This search looks for an effective hole mass of 2.3 mₑ, within 0.1 mₑ, among 11 crystals that contain sodium. Each candidate is calculated in turn with r2SCAN in VASP.

Known values of the band gap, from earlier calculations, are listed for each candidate in the table.

```
candidate    structure  band gap (eV)
NaGeI3             R3m           1.24
NaLiTaNbSe6       Amm2           1.04
Na2HgI4            I-4           2.65
NaI          rock salt           4.49
K3NaSe2O6          P-3           4.82
KNaH2SeS            Pm           3.21
NaLi2LaBi2       P-3m1           0.52
NaInTe2         I4/mcm           1.01
Na2Ta4O11         R-3c           3.98
Na2TeBr6         Fm-3m           2.01
K3NaW2O6           P-3           2.52
```

In earlier results for crystals that contain sodium, a larger band gap usually accompanies a larger effective hole mass. Candidates are chosen with this in mind.

NaInTe2 is calculated first. The result is 0.5 mₑ.

The value lies below the target, so we move to a larger band gap. Na2Ta4O11 has 3.98 eV and gives 1.6 mₑ.

The result is too low. We therefore pick a crystal with a larger band gap: K3NaSe2O6, at 4.82 eV. It gives 2.3 mₑ.

The search is complete after three runs, as this crystal meets the target within the tolerance.